The aim was to find the biaxial strain in its plane at which Ga2FeS4 (single layer) has a mean nearest-neighbour distance of 2.3128 Å, to within 0.0006 Å, using MACE-MPA-0 calculations in MACE 0.3.16. Calculations are available only at 0, +0.75, +1.5 and +2.25 %, so the answer is limited to these settings.

Starting at 0 %, we obtain 2.3006 Å. It is known that stretching a crystal usually moves its atoms apart. As the value so far is too low, the search turned to +1.5 %, where the result was 2.3087 Å. A linear estimate from the last two runs points to about +2.26 %. We used +2.25 %, as near to this as possible, and found 2.3126 Å. The result falls within the tolerance, so no further runs are needed. In total the search took three runs.